### A search of films with (010) faces for a prescribed work function

The target is a work function of 4.65 eV, with a tolerance of 0.04 eV, and the candidates are 12 films with (010) faces. Their work function is calculated individually with PBE in GPAW.

From earlier calculations, the mean nearest-neighbour distance of the candidates is as follows.

```
candidate         crystal structure                    film  mean nearest-neighbour distance (Å)
Ta2WMoSi8(010)                 Cmm2                   8.0 Å                               2.5494
GaAlSb2(010)                     Cm                  11.0 Å                               2.7799
CrFeTe2(010)                   Imm2                  17.1 Å                               2.6340
W2Mo(010)                      Cmmm                   9.5 Å                               2.6700
VO2(010)                       Pnma                   3.9 Å                               1.7896
ZrTiSi2(010)                 P2_1/m                   3.7 Å                               2.5383
Ti2Pt2Si3Ge(010)                  –  9 Å, Ge at the surface                               2.4426
SiGeC(010)                     C2/m                   5.1 Å                               1.7723
TiVO4(010)                     Cmmm                   9.9 Å                               1.8967
TiTaAl3Ag(010)                 Amm2                   8.0 Å                               2.7496
FeCoB2(010)                    Amm2                   8.6 Å                               1.9412
CoAgAs4(010)                 P2_1/c                  12.0 Å                               2.3529
```

For films with (010) faces, previous calculations indicate that the work function is mostly smaller where the mean nearest-neighbour distance is larger. The candidates are selected on this basis. The first candidate is ZrTiSi2(010), whose work function comes out as 4.02 eV. Being below the target, the result points to a crystal with a smaller mean nearest-neighbour distance. For FeCoB2(010), with 1.9412 Å, the calculation gives 4.75 eV. The result exceeds the target. The next candidate is therefore CoAgAs4(010), whose mean nearest-neighbour distance is larger at 2.3529 Å. Its result is 4.67 eV. This is the crystal that was looked for, and the search stops here.